Matching a set band gap within a group of crystals of space group I-42m

Which of 12 crystals of space group I-42m has a band gap of 0.447 eV, within 0.100 eV? The band gap is calculated for one candidate at a time, with LDA in CP2K.

Earlier calculations give the volume per atom of each candidate. The table below lists them.

```
candidate   volume per atom (Å³)
NiSi3P4                   16.831
GaAl3As4                  22.300
Zr3GeO8                   10.571
Mg2SiSnN4                 11.831
Ti2InAgO6                 10.692
Si7Ge                     19.812
TiAl2PbO6                  9.704
MgCd2HgSe4                27.271
Na3VO4                    14.033
Hg4TeS3                   26.790
MgCu2SiSe4                21.271
In4AsP3                   25.548
```

Earlier results for crystals of space group I-42m suggest a rule. A larger volume per atom mostly comes with a smaller band gap. Candidates were chosen with this in mind.

1. The search starts with Zr3GeO8. The result is 4.000 eV.
2. The result is too high. The next crystal, MgCd2HgSe4, has a larger volume per atom of 27.271 Å³. It yields 0.474 eV.

This crystal is therefore the one sought.